Solution: picking one of the crystals of three elements with a set formation energy

The task is to find, among 8 crystals of three elements, one with a formation energy of -0.533 eV/atom within 0.020 eV/atom. Each candidate is calculated in turn with MACE-MPA-0 in MACE. Given data: the mean nearest-neighbour distance of every candidate, taken from earlier calculations.

| candidate | structure | mean nearest-neighbour distance (Å) |
|---|---|---|
| ZrFe2Si2 | I4/mmm | 2.390 |
| Al7Cu4Ru | Pmmm | 2.531 |
| Hg2AsI | R3m | 2.718 |
| GaAlP2 | Pmc2_1 | 2.383 |
| Ge2SnO6 | C222 | 1.773 |
| Fe3Co3Ni4 | P4mm | 2.490 |
| Mo10Si3Ge3 | Fmm2 | 2.525 |
| Nb2CN | Pmm2 | 2.250 |

Guide for the choice: in earlier results for crystals of three elements, the formation energy is mostly higher where the mean nearest-neighbour distance is larger. First comes Nb2CN. Its formation energy is -0.615 eV/atom. Too low. Next is GaAlP2, chosen for its larger mean nearest-neighbour distance of 2.383 Å, and it gives -0.523 eV/atom. This is the crystal that was looked for, so the search ends here.